This search goes through 11 crystals of space group I-4m2 looking for an effective hole mass of 4.61 mₑ within 0.10 mₑ. The effective hole mass of each candidate comes from a separate PBEsol calculation in GPAW. For reference, the candidates and their band gaps from earlier calculations are:

| candidate | band gap (eV) |
|---|---|
| Al2GaP3 | 1.492 |
| TiSnS4 | 0.443 |
| AlB2P3 | 0.432 |
| LuTaO4 | 2.534 |
| KNaHCl | 3.609 |
| Cd3Te2S | 0.522 |
| ScTaO4 | 2.675 |
| RbMnCuS2 | 1.210 |
| Hg2PbSeS2 | 0.502 |
| YTaSi2O8 | 3.436 |
| Al2GaSbAs2 | 0.915 |

The search draws on a trend seen in earlier results for crystals of space group I-4m2: a larger band gap mostly comes with a larger effective hole mass.

Our first calculation is for TiSnS4, with a result of 1.16 mₑ. Below target. Going to a larger band gap, we calculate YTaSi2O8 (3.436 eV) and get 2.39 mₑ. That is too low, so we move to a crystal with a larger band gap: KNaHCl, at 3.609 eV. It gives 4.57 mₑ. That matches 4.61 mₑ within the tolerance, so this crystal is the one, found after three runs.